**Selecting among films with (010) faces by density of states near the Fermi level**

Which of 16 films with (010) faces has a density of states near the Fermi level of 1.226 states/eV per atom, within 0.030 states/eV per atom? The density of states near the Fermi level is determined for one candidate at a time with GPAW using PBE.

The mean nearest-neighbour distance of each candidate is known from earlier calculations and is listed in the following table.

```
candidate	crystal structure	film	mean nearest-neighbour distance (Å)
Cs4NF(010)	C2/m	6.8 Å	2.70
CoAgAs4(010)	P2_1/c	6.0 Å	2.33
Ta2NbTe6(010)	Cm	3.6 Å	2.69
Nb3AsP2(010)	Imm2	10.1 Å	2.50
PtSi(010)	–	7 Å, Pt at the surface	2.40
Ni2SiGe(010)	Pmc2_1	17.2 Å	2.31
VPt2(010)	Immm	9.5 Å	2.66
Ni2PdGe3(010)	–	10 Å, Pd at the surface	2.41
Nb2AsP(010)	Imm2	5.2 Å	2.52
Nb5Mn3Fe2(010)	–	11 Å, Fe at the surface	2.56
CoNiSiGe(010)	Pmc2_1	5.9 Å	2.27
CoPtSi2(010)	–	7 Å, Co at the surface	2.25
Co2CuPdSi4(010)	–	12 Å, Pd at the surface	2.31
HfTiSi2(010)	–	10 Å, Hf at the surface	2.52
TiWO4(010)	Cmmm	3.5 Å	1.94
TiRe(010)	Cmmm	9.1 Å	2.64
```

Among films with (010) faces, earlier results indicate that a larger mean nearest-neighbour distance mostly goes together with a higher density of states near the Fermi level, which served as a guide in selecting the next candidate.

1. Calculated first, TiWO4(010) has a density of states near the Fermi level of 0.749 states/eV per atom.
2. Since the target is undershot, the next candidate is CoPtSi2(010), whose mean nearest-neighbour distance is larger at 2.25 Å, and it returns 0.604 states/eV per atom.
3. Against expectation, CoPtSi2(010) takes the search further from the target, showing that the mean nearest-neighbour distance does not account for everything. Since the target is undershot, the next candidate is VPt2(010), whose mean nearest-neighbour distance is larger at 2.66 Å, and it returns 1.198 states/eV per atom.

The crystal thus satisfies the requirement, and the search concluded after three runs.